The task is to find the share of Sb replaced by As at which GaAlSb2 (P3m1) has a density of 4.44 g/cm³, within 0.02 g/cm³. The runs use PBEsol in GPAW 26.7.0. Results can be obtained for 0, 25, 50, 75 and 100 %, and for no other settings.

The first run, at 0 %, gives 4.90 g/cm³. Result of the first run: too high, at an extreme setting. That leaves the settings on one side only. Next: 25 %, which gives 4.82 g/cm³. The value moved toward the target without reaching it. Going further, to 75 %, gives 4.60 g/cm³. Right direction, too short a step: 100 % is tried next and gives 4.45 g/cm³. Since this lies within the tolerance of the target value, no further runs are needed.